Calculations with PET-OMat-S+D3(BJ) in UPET 0.3.1 are used to establish the biaxial strain in the (0001) plane that gives Sb2TeSe2 (R-3m) a maximum zone-centre phonon frequency without LO shift of 174.1 cm⁻¹, to within 0.7 cm⁻¹. The available settings are restricted to 0, +1, +2 and +3 %.

At 0 %, a value of 180.7 cm⁻¹ is obtained. At the outermost setting used in the first run, the value came out too high, which leaves only the settings on one side. Of these, +2 % is taken next and gives 168.6 cm⁻¹. The last two runs, joined by a straight line, put the target at roughly +1.1 %. The run is made at +1 %, the nearest available setting, and gives 174.3 cm⁻¹. The tolerance is met, and no further runs are needed. In all, three runs were made.